**The mean nearest-neighbour distance of ZrTi2PtSi4 (Pm) as a function of biaxial strain in the (001) plane: search for the target value**

For ZrTi2PtSi4 (Pm), the biaxial strain in the (001) plane giving a mean nearest-neighbour distance of 2.4922 Å within 0.0008 Å is located with PBEsol calculations in VASP 6.6.1. Calculations can be carried out only at -1.5, -1, -0.5 and 0 %.

Starting at 0 %, the result is 2.4979 Å. It is known that stretching a crystal usually moves its atoms apart. With the current value too high, -0.5 % was therefore chosen next, and 2.4920 Å was obtained. With this, 2.4922 Å is matched within the tolerance after two runs, and the search is closed.